We have 13 crystals of space group P4/mmm and want one whose Debye temperature is 472.24 K, give or take 20.00 K. The Debye temperature is calculated with Quantum ESPRESSO at the PBEsol level, one crystal at a time. Earlier calculations provide the following values of the volume per atom for the candidates.

```
candidate  volume per atom (Å³)
TiWC2                    10.002
CaPbTe2                  32.514
La2PSe                   26.933
Al2RuOs                  13.294
Sr2SbF                   28.542
VRh                      13.189
CaPbSe2                  26.970
SrCdO2                   15.499
CaCuO2                   11.483
CaPbS2                   24.149
ZnPt                     13.903
PdIr                     14.254
Sc2AlGaN4                10.162
```

A helpful pattern from earlier results on crystals of space group P4/mmm is that a larger volume per atom usually comes with a lower Debye temperature. We follow it when choosing. We start with CaPbSe2, whose Debye temperature comes out as 241.80 K. We are below the target, so we go to SrCdO2, whose volume per atom is smaller at 15.499 Å³. This gives 402.49 K. Fitting a straight line to the last two results, we expect the target near a volume per atom of 10.520 Å³. We try Sc2AlGaN4, the nearest remaining candidate at 10.162 Å³, and get 862.26 K. A linear estimate from the last two results suggests a volume per atom of about 14.689 Å³. Among those left, PdIr is nearest at 14.254 Å³. Its result is 379.73 K. A straight line through the last two results puts the target at a volume per atom of about 13.469 Å³. Of the crystals left, Al2RuOs comes nearest, with 13.294 Å³, and it gives 469.34 K. The answer is Al2RuOs, with 469.34 K. It took five runs to get there.